The goal is a density of 18.71 g/cm³ for PdPt4 (R-3m), within 0.02 g/cm³, by adjusting the biaxial strain in the (0001) plane. The runs below were done with PBE in Quantum ESPRESSO. Of all the settings one might want, only -0.8, 0, +0.8 and +1.6 % can actually be computed.

Starting at 0 %, the calculation gives 18.96 g/cm³. So far the result is too high, and because stretching a crystal usually lowers its density, the search moves to +0.8 %. That run gives 18.83 g/cm³. The linear estimate from the last two runs is about +1.54 %. The nearest setting I can use is +1.6 %, and it gives 18.70 g/cm³. This result is close enough to 18.71 g/cm³, and the search ends after three runs.